Selection by elastic constant C12 among crystals of space group Fm-3m

Which of 9 crystals of space group Fm-3m has an elastic constant C12 of 92 GPa, within 3 GPa? The elastic constant C12 is calculated with vdW-DF-cx in SIESTA, one candidate at a time.

For each candidate, the volume per atom from earlier calculations is as follows.

```
candidate,volume per atom (Å³)
Cd6Mo,21.02
BaCaNb2O6,13.26
Zn6Mo,15.41
Cs2NaYF6,18.78
CaSiF6,15.60
Rb2NaYF6,17.83
BaSrNb2O6,13.43
LaSc3,26.33
BaNb2PbO6,13.55
```

In earlier results for crystals of space group Fm-3m, the elastic constant C12 is mostly lower where the volume per atom is larger. Candidates are chosen accordingly.

For Rb2NaYF6, the first candidate, the elastic constant C12 is 16 GPa.

Too low. Next is BaCaNb2O6, whose volume per atom is smaller at 13.26 Å³, giving 95 GPa.

The value falls inside the tolerance, so the search stops with this crystal.